# Adjusting the biaxial strain in the (001) plane to set the strain normal to the plane of GaSb (zinc blende)

This search aims to find the biaxial strain in the (001) plane at which GaSb (zinc blende) attains a strain normal to the plane of 1.691 %, to within 0.200 %, using PBEsol calculations in VASP 6.6.1. Because the runs could be performed only at -2, -1, +1 and +2 %, the search for the wanted value is restricted to these settings.

A first calculation at +1 % gives -0.920 %. The value so far was too low. Because a crystal that is stretched in a plane usually gets thinner across it, the next run used -1 %, which gave 0.875 %.

The straight line through the two latest points crosses the target at about -1.9 %, and the nearest available setting, -2 %, yields 1.768 %. This meets the target of 1.691 % within the tolerance, and the search stops.

The table below lists every run described above, in the order in which it was made.

| strain (%) | normal strain (%) |
|---|---|
| 1 | -0.920 |
| -1 | 0.875 |
| -2 | 1.768 |